We search 12 crystals of space group P-3m1 for an elastic constant C33 of 542.7 GPa within 20.0 GPa, calculating each candidate separately with PBE in VASP. Earlier calculations supply these values of the mean nearest-neighbour distance for the candidates:

| candidate | mean nearest-neighbour distance (Å) |
|---|---|
| YSc2N3 | 2.311 |
| Ti2AlN3 | 2.065 |
| CsTlBr2 | 3.491 |
| YGa2N3 | 2.228 |
| NiCuTe2 | 2.680 |
| CsAu3O2 | 2.355 |
| ZrMoN2 | 2.230 |
| Si2Ge | 2.386 |
| ScGaInN3 | 2.235 |
| KTlBr2 | 3.367 |
| GaIn2N3 | 2.263 |
| Na3ICl2 | 2.949 |

In earlier results, crystals of space group P-3m1 whose mean nearest-neighbour distance is larger mostly show an elastic constant C33 that is lower. The choice of candidates relies on this.

We start with CsTlBr2, whose elastic constant C33 comes out as 23.5 GPa. Too low, so we choose Si2Ge, whose mean nearest-neighbour distance is smaller at 2.386 Å. Its result is 171.8 GPa. Since the value is too low, we move to a smaller mean nearest-neighbour distance and calculate Ti2AlN3 (2.065 Å), which yields 536.0 GPa. The result falls within the tolerance of the target, so this crystal is the one sought, found after three runs.